Which thickness of a film with (001) faces brings the mean nearest-neighbour distance of PtSbAs (P2_13) to 2.5236 Å, within 0.0020 Å, was established by successive r2SCAN calculations with VASP 6.6.1. Only the settings 6.2, 9.3, 12.4 and 15.6 Å can be examined, as the runs are restricted to these values.

The value obtained at 9.3 Å, the starting point, is 2.5107 Å.

Since the value falls short of the target and one run gives no indication of direction, the next calculation is placed at 12.4 Å, yielding 2.5247 Å.

This lies within the tolerance, and the search ended there.